### Finding a match for a specified minimum direct gap among crystals of two elements

We searched among 15 crystals of two elements for one with a minimum direct gap of 4.43 eV, within 0.09 eV, calculating the minimum direct gap with LDA in VASP for one candidate at a time. The structures entering the calculations were taken from an earlier relaxation with r2SCAN+D3(BJ).

The mean atomic mass of each candidate is already known and is listed in the following table.

| candidate | mean atomic mass (u) |
|---|---|
| H11C19 (P2_1/c) | 8 |
| HgCl2 (Cmc2_1) | 90 |
| PbI2 (CdI2 type) | 154 |
| P2S3 (P2_1/c) | 32 |
| CS2 (Pnma) | 25 |
| PCl5 (P4/nmm) | 35 |
| Bi2S3 (Pnnm) | 103 |
| TeI (C2/m) | 127 |
| HC (Pbca) | 7 |
| C5F4 (P2_1/c) | 15 |
| TeBr (C2/m) | 104 |
| HgBr2 (Cmc2_1) | 120 |
| PS2 (C2/m) | 32 |
| AsS2 (C2/m) | 46 |
| GaSe (P6_3mc) | 74 |

The choice of candidates was guided by earlier results for crystals of two elements, in which a higher mean atomic mass mostly goes together with a smaller minimum direct gap. For the first candidate, PS2, we obtain a minimum direct gap of 1.34 eV. As the value lies below the target, the search continued with HC, which has a lower mean atomic mass of 7 u and gives 4.39 eV. Its value matches the target of 4.43 eV within the tolerance, so this is the crystal that was sought.